The pressure is sought at which the mean nearest-neighbour distance of Sr2HfNbO6 (P4/mmm) comes to 2.1661 Å, within 0.0020 Å. The mean nearest-neighbour distance is calculated with PBEsol in SIESTA. Given: calculations can be carried out at 0, 3, 6 and 9 GPa and at no intermediate or further setting.

Run 1 (0 GPa): 2.1878 Å. The value so far is too high. Since pressure usually brings the atoms closer together, the next setting is 3 GPa, on the side this indicates. It gives 2.1761 Å. The linear estimate is about 5.6 GPa, and the nearest setting available is 6 GPa. It gives 2.1660 Å. 2.1660 Å at 6 GPa is within the tolerance. Search finished after three runs.

Table of runs, in the order performed:

| pressure (GPa) | mean nearest-neighbour distance (Å) |
|---|---|
| 0 | 2.1878 |
| 3 | 2.1761 |
| 6 | 2.1660 |